# A search among crystals that contain silicon for a chosen minimum direct gap

We search 15 crystals that contain silicon for a crystal whose minimum direct gap is 3.573 eV to within 0.200 eV. Each candidate is calculated separately with mBJ, using VASP 6.6.1. The atomic positions and cell shapes had already been relaxed with LDA, not with the method used for these calculations. The mean atomic mass of each candidate is already known and is listed below.

```
candidate  structure  mean atomic mass (u)
ZrSi2O6         C222                  27.0
Si2SnO6         C222                  30.1
SiO2           Fd-3m                  20.0
SiGe5N8          I-4                  35.9
SnSiO4          Cmmm                  35.1
ZrHfSi2O8      I-4m2                  37.8
MgSiO3          Pbcn                  20.1
Zr2SiGeO8       C2/m                  34.3
SiSnCO6           P2                  28.3
Hf2TiSiO8      I-4m2                  46.7
Hf5SiN8          I-4                  73.8
HfSiO4          Cmmm                  45.1
SiSnC3           R3m                  36.6
SiGeSe2S2         C2                  53.8
SiC              R3m                  20.0
```

We can use a trend from earlier results for crystals that contain silicon: those with a higher mean atomic mass mostly show a smaller minimum direct gap.

We start with SiGeSe2S2, which gives 2.377 eV.

Because the last result is too low, the next choice is HfSiO4, a crystal with a lower mean atomic mass (45.1 u). It gives 3.642 eV.

This crystal therefore meets the target of 3.573 eV, and the search is complete.